**Finding the biaxial strain in the (100) plane that gives VSi2 (Fddd) a wanted maximum zone-centre phonon frequency without LO shift**

For VSi2 (Fddd), the maximum zone-centre phonon frequency without LO shift is to be brought to 455.07 cm⁻¹, within 0.70 cm⁻¹, by choosing the biaxial strain in the (100) plane. Calculations with SevenNet-l3i5 in SevenNet at different settings settle the question. Calculations are available only at -1.5, -1, -0.5 and 0 %, so the answer has to be chosen from among these settings.

We begin at 0 % and obtain 445.68 cm⁻¹.

We started at one end of the available settings, and the value there is too low. Only the settings on the opposite side can help, so the next run uses -0.5 % and yields 450.42 cm⁻¹.

Drawing a straight line through the last two results, we expect the target near -0.99 %. We therefore run at -1 %, the closest available setting, and obtain 455.35 cm⁻¹.

The result agrees with 455.07 cm⁻¹ to within the tolerance, and no further runs are needed.